The aim is to identify, among 12 crystals of two elements, a crystal with a density of 6.592 g/cm³ within 0.300 g/cm³, calculating the density of one candidate after another with MS-PBEl in VASP.

What is known beforehand is the mean atomic mass of each candidate, as given below.

| candidate | structure | mean atomic mass (u) |
|---|---|---|
| TiN | P6_3/mmc | 30.9 |
| Ni3Ge | Cu3Au type | 62.2 |
| NbO2 | P4_2/mnm | 41.6 |
| Ta2Se5 | C2/m | 108.1 |
| Ni3Si | Cu3Au type | 51.0 |
| NbS | I4_1md | 62.5 |
| AgAu3 | Pmm2 | 174.7 |
| SiO2 | Pa-3 | 20.0 |
| NbS | WC type | 62.5 |
| WB2 | P6/mmm | 68.5 |
| GaP | zinc blende | 50.3 |
| Co3As | Pm-3n | 62.9 |

For crystals of two elements, earlier calculations indicate that where the mean atomic mass is higher, the density is mostly higher as well. This trend steers the search.

Starting with Co3As, the calculation gives 8.983 g/cm³.

To bring the result down, a crystal with a lower mean atomic mass is needed, and NbO2, with a mean atomic mass of 41.6 u, gives 5.826 g/cm³.

The last two results, taken on a straight line, point to a mean atomic mass of about 46.8 u, so GaP is chosen, whose mean atomic mass of 50.3 u is closest among those left. It gives 4.046 g/cm³.

For GaP the result departed from the target against expectation, showing that the mean atomic mass is only part of the picture. The search carries on from here. To bring the result up, a crystal with a higher mean atomic mass is needed, and NbS (WC type), with a mean atomic mass of 62.5 u, gives 6.699 g/cm³.

This result lies within the tolerance, and the crystal is the one sought.